## Finding the pressure that gives Mg2Si (antifluorite) a chosen density

The question is at which pressure the density of Mg2Si (antifluorite) reaches 2.125 g/cm³, within 0.009 g/cm³. Calculations with r2SCAN in VASP are used to answer it. The accessible settings are limited to 0, 1.5, 3, 4.5 and 6 GPa.

The initial run is made at 3 GPa and gives 2.106 g/cm³.

So far the value is too low. The relevant fact is that pressure raises the density. Accordingly, 6 GPa is tried next. Its result is 2.190 g/cm³.

One result at 3 GPa and one at 6 GPa lie on either side of the target. An intermediate run at 4.5 GPa gives 2.149 g/cm³.

The search ends without a setting inside the tolerance. The target of 2.125 g/cm³ falls between the results for the adjacent settings 3 GPa and 4.5 GPa. The better of these is 3 GPa, which gives 2.106 g/cm³. Interpolating linearly between them gives roughly 3.7 GPa.